Using UPET and PET-OMAD-S, we search for the strain along [100] under uniaxial stress at which GaInSe2 (I4/mcm) reaches a volume per atom of 24.94 Å³ within 0.02 Å³. Calculations are available only at the following settings: 0, +0.8, +1.6 and +2.4 %.

A first calculation at 0 % returns 24.61 Å³. So far the result is too low. We know that stretching a crystal usually gives it more volume. Following that, the next run uses +1.6 % and yields 24.83 Å³.

The linear estimate from the last two runs is about +2.40 %. Taking the nearest setting, +2.4 %, we find 24.94 Å³. With this result inside the tolerance, the search ends after three runs.